Selecting among crystals of space group P-6m2 that contain selenium by their mean nearest-neighbour distance

Using rev-vdW-DF2 in VASP 6.6.1, we went through 11 crystals of space group P-6m2 that contain selenium one candidate at a time, looking for one with a mean nearest-neighbour distance of 2.5879 Å, within 0.0200 Å. For guidance we list the known mean atomic mass of each candidate:

| candidate | mean atomic mass (u) |
|---|---|
| ZrTeSe | 99 |
| CdSnSe2 | 97 |
| W3MoTe2Se6 | 115 |
| HgSnTeSe | 131 |
| NbMoTe2Se2 | 100 |
| V2WMoSe8 | 84 |
| Al2SeS | 41 |
| HfReSe2S2 | 98 |
| TaMoSe4 | 99 |
| Co2SeSO | 49 |
| NbMoSe2S2 | 68 |

Earlier work on crystals of space group P-6m2 that contain selenium shows that their mean atomic mass and mean nearest-neighbour distance mostly rise together: a higher mean atomic mass tends to mean a larger mean nearest-neighbour distance. This informs our choice.

1. First in line is Co2SeSO. Its mean nearest-neighbour distance is 2.1826 Å.
2. This is too low, so we turn to a crystal with a higher mean atomic mass: W3MoTe2Se6, whose mean atomic mass is 115 u. It gives 2.5804 Å.

This is close enough to 2.5879 Å to satisfy the tolerance, and we take this crystal as the result.